It is to be determined at which strain along [010] under uniaxial stress the density of WSnO5 (Cc) reaches 7.623 g/cm³, within 0.005 g/cm³. This is answered by calculations with PBEsol in GPAW. Runs are restricted to the settings -3, -2, -1 and 0 %.

The initial setting is 0 %, for which the calculation gives 7.586 g/cm³.

The next setting is −2 %, since the value so far is too low and stretching a crystal usually lowers its density. The run with −2 % returns 7.657 g/cm³.

From a linear estimate based on the last two results, the target is expected near −1.0 %. The closest setting that can be used is −1 %, where 7.622 g/cm³ is obtained.

This result is accepted as within the tolerance, and the search is concluded.